**Protocol: selecting one of the crystals that contain germanium by its formation energy**

I want to find, among 9 crystals that contain germanium, one with a formation energy of -1.3076 eV/atom, within 0.1000 eV/atom. I compute the candidates one after another with MACE-MPA-0 in MACE. The table below lists the volume per atom of each candidate, taken from earlier calculations.

| candidate | structure | volume per atom (Å³) |
|---|---|---|
| HfGeO4 | P-42_1m | 11.122 |
| ZnGeO2 | Cmc2_1 | 12.771 |
| Si7Ge | Pm | 20.757 |
| SiGe5Sn4 | R3m | 27.562 |
| Cu3Ge | P6_3/mmc | 12.890 |
| Si4Ge7Sn | Cm | 23.293 |
| Si3GeO8 | P2 | 8.298 |
| YTlGe2N4 | I-4 | 14.679 |
| Si2GeSnO8 | Pm | 9.549 |

I guide the choice by a trend seen in earlier results for crystals that contain germanium: those with a larger volume per atom mostly have a higher formation energy.

I begin with Si2GeSnO8 and obtain a formation energy of -2.1954 eV/atom. The value is below the target. I move to Cu3Ge, whose volume per atom is larger (12.890 Å³), and obtain -0.0022 eV/atom. I estimate with a straight line through the last two results that the target lies at a volume per atom of about 10.901 Å³. The nearest remaining candidate, HfGeO4 (11.122 Å³), gives -2.6740 eV/atom. The linear estimate points to a volume per atom of about 12.026 Å³. I take ZnGeO2, whose volume per atom of 12.771 Å³ is nearest among the remaining ones, and get -1.2523 eV/atom. This is the crystal sought. The search is complete.